### Searching crystals that contain silicon for a chosen effective electron mass

This search goes through 9 crystals that contain silicon to find one with an effective electron mass of 0.60 mₑ, within 0.02 mₑ. The effective electron mass is calculated with GLLB-SC in GPAW 26.7.0, one candidate at a time. For the geometry, the structures were taken as relaxed earlier with r2SCAN. The table below collects the band gap for all candidates, known from earlier calculations.

```
candidate      structure  band gap (eV)
Si14GeSn           P-42m            0.6
Ba2SrSi6N2O12         P3            8.2
Si5GeN8              I-4            5.9
ZnSiAsP               Cc            2.0
ZrZn4SiGeSnN8         P1            3.1
Si9Pb                I-4            0.9
Si2GeSnO8             P3            6.7
ZrSi2O6             C222            8.9
Ti2SiSnO8           Pmmm            3.3
```

Since earlier results for crystals that contain silicon show that a larger band gap mostly comes with a larger effective electron mass, the band gap gives us a hint about where to look.

First on the list is ZrZn4SiGeSnN8, which gives an effective electron mass of 0.28 mₑ. This is too low, so a crystal with a larger band gap is taken next: Si2GeSnO8, with 6.7 eV. It gives 0.74 mₑ. A straight line through the last two results puts the target at a band gap of about 5.6 eV. Among the crystals left, Si5GeN8 comes nearest (5.9 eV), and it gives 0.61 mₑ. That value is close enough to the target of 0.60 mₑ, and this crystal is the one the search was after. It took three runs.